Which of the crystals of space group Imm2 comes closest to the wanted band gap

The question here is which of 8 crystals of space group Imm2 has a band gap of 1.29 eV, within 0.05 eV, where the band gap is calculated with HISS in the unnamed code one candidate at a time. Structure relaxation was done separately with r2SCAN before the calculations shown here. The mean atomic mass is already known for every candidate and is listed below.

| candidate | mean atomic mass (u) |
|---|---|
| GaIn4Sb2P3 | 86.5 |
| VIr4W3 | 171.4 |
| SiGe5 | 65.2 |
| InFe6Pb5 | 123.8 |
| InFe2Pb | 108.4 |
| Zn3Te2Se | 88.4 |
| GaIn4As2P3 | 77.2 |
| Cu2GeTe3 | 97.1 |

Among crystals of space group Imm2, a higher mean atomic mass has mostly gone together with a smaller band gap in earlier results. We use this to choose the next candidate.

The first candidate is InFe2Pb, and its band gap comes out as 0.00 eV.

Below target. A candidate with a lower mean atomic mass is taken: SiGe5, mean atomic mass = 65.2 u, giving 1.27 eV.

This crystal meets the tolerance, and the search closes after two runs.